Screening crystals of space group P-3m1 by minimum direct gap

Among 13 crystals of space group P-3m1, I looked for one with a minimum direct gap of 1.1 eV, within 0.1 eV. I calculated the minimum direct gap with G0W0@LDA in ABINIT 10.8.3, one candidate at a time. The structures used here had already been relaxed with PBEsol.

I already had the mean atomic mass of each candidate. The list follows.

<table>
<tr><th>candidate</th><th>mean atomic mass (u)</th></tr>
<tr><td>K2PtC2</td><td>59.46</td></tr>
<tr><td>Sc2InN3</td><td>41.13</td></tr>
<tr><td>Rb2PtC2</td><td>78.01</td></tr>
<tr><td>Sc2GaN3</td><td>33.61</td></tr>
<tr><td>CaMg2Bi2</td><td>101.33</td></tr>
<tr><td>KTlI2</td><td>124.32</td></tr>
<tr><td>Cs2PdC2</td><td>79.25</td></tr>
<tr><td>Be2CdN2</td><td>31.69</td></tr>
<tr><td>CaMg2As2</td><td>47.71</td></tr>
<tr><td>ZnBe2N2</td><td>22.28</td></tr>
<tr><td>MgAl2C2</td><td>20.46</td></tr>
<tr><td>K2NaCl3</td><td>34.59</td></tr>
<tr><td>CaZn2P2</td><td>46.56</td></tr>
</table>

Earlier results show that, among crystals of space group P-3m1, a higher mean atomic mass mostly goes with a smaller minimum direct gap. This guided which candidate I tried next. I calculated MgAl2C2 first. The result was 3.8 eV. That is too high, so I moved to a crystal with a higher mean atomic mass: K2PtC2, at 59.46 u. It gave 1.4 eV. Too high. I picked Rb2PtC2 next, with a higher mean atomic mass of 78.01 u, and obtained 1.6 eV. Against the rule of thumb, Rb2PtC2 took the value further from the target. The mean atomic mass evidently does not decide everything, but I continued the search. To bring the value down, I turned to a crystal with a higher mean atomic mass. That was Cs2PdC2, at 79.25 u, which gave 2.4 eV. The result for Cs2PdC2 moved away from the target, against the rule of thumb, so the mean atomic mass is not all that counts here. I carried on with the search regardless. To bring the value down, I turned to a crystal with a higher mean atomic mass. That was CaMg2Bi2, at 101.33 u, which gave 1.1 eV. That matches the target of 1.1 eV within the tolerance, which makes this crystal the one sought. The search took five runs.